The question considered here is the share of Cd replaced by Zn at which TaCd2N3 (C2/m) attains a formation energy of -0.402 eV/atom, with a tolerance of 0.002 eV/atom. Calculations with PBEsol, carried out in the unnamed code, are used to answer it. Calculations are available only at 0, 25, 50, 75 and 100 %.

A first calculation at 25 % yields -0.228 eV/atom. The value is higher than the target. To establish which way to proceed, a second calculation is performed at 50 %, which yields -0.284 eV/atom.

The change was in the right direction, though insufficient. Continuing further, a run at 75 % gives -0.398 eV/atom. Since the previous step went the right way but fell short, the next setting lies further on, at 100 %. It gives -0.403 eV/atom. This lies within the tolerance, and no further runs are required.